## Dependence of the volume per atom of AlGaO3 (Cm) on pressure, with a search for a set value

The question addressed here is at which pressure the volume per atom of AlGaO3 (Cm) equals 9.95 Å³ to within 0.02 Å³. Calculations with MACE-MPA-0 in MACE are used to answer it. The available runs are restricted to the settings 0, 1.5, 3 and 6 GPa.

A first calculation at 1.5 GPa gives 10.19 Å³. It is known that pressure lowers the volume per atom. With the present value too high, the appropriate next setting is 6 GPa, and it gives 9.95 Å³. This lies within the tolerance, and the search is complete after two runs.